This search finds the pressure that brings the lattice parameter c of KScRu2O6 (P4/mmm) to 7.612 Å, with a tolerance of 0.003 Å. All runs were done with MACE-MPA-0 in MACE. Only the settings 0, 3, 6 and 12 GPa can be used here, so any value in between has to be judged from these runs.

At 0 GPa, the result is 7.649 Å. At this point the result is too high. It is known that pressure usually shortens the lattice parameters. Following that, the next run uses 6 GPa, and the value there is 7.613 Å. That meets the target within the tolerance, which ends the search after two runs.